**Searching over biaxial strain in the (0001) plane for a target volume per atom in Hf2NbMoN4 (P3m1)**

The task is to find the biaxial strain in the (0001) plane at which Hf2NbMoN4 (P3m1) has a volume per atom of 11.15 Å³. A result within 0.02 Å³ counts. We use PBE in VASP. We can only run the calculation at a fixed set of settings. These are -1.6, -0.8, 0, +0.8 and +1.6 %.

Run one, at +0.8 %, gives 11.40 Å³. So far the value is too high. Since stretching a crystal usually gives it more volume, the search moves to 0 %. That run gives 11.28 Å³. A linear estimate gives about -0.87 %. We pick -0.8 %, the closest available setting. The run gives 11.16 Å³. That is within the tolerance, so the search ends.